The question is which of 10 crystals that contain indium has a formation energy of -1.127 eV/atom, within 0.070 eV/atom. The formation energy is calculated for one candidate at a time with PBE in Quantum ESPRESSO.

Earlier calculations provide the volume per atom for all candidates. The table gives them.

```
candidate          structure  volume per atom (Å³)
AlInO3      cubic perovskite                10.279
InNi4Si                P-6m2                12.550
In4AsP3                 Amm2                27.159
Y3ScIn4O12                R3                13.620
Ga3InSb3P                R3m                28.873
AlIn4As2P3               R3m                26.403
Li2InNi                F-43m                14.998
InFeO3              P6_3/mmc                12.120
Sc2AlInN4               P2/m                11.164
In2CuO4               spinel                13.127
```

Among crystals that contain indium, a larger volume per atom mostly goes with a higher formation energy. This rule comes from earlier results. It is used to pick the next candidate. First, InNi4Si is calculated. It gives -0.172 eV/atom. This is above the target. The next candidate should have a smaller volume per atom. The choice is AlInO3 (10.279 Å³), which gives -1.797 eV/atom. If the last two results are joined by a straight line, the target corresponds to a volume per atom of roughly 11.215 Å³. Among those not yet calculated, Sc2AlInN4 (11.164 Å³) is nearest, and the result is -1.065 eV/atom. With this result the search is complete after three runs. This crystal is the answer.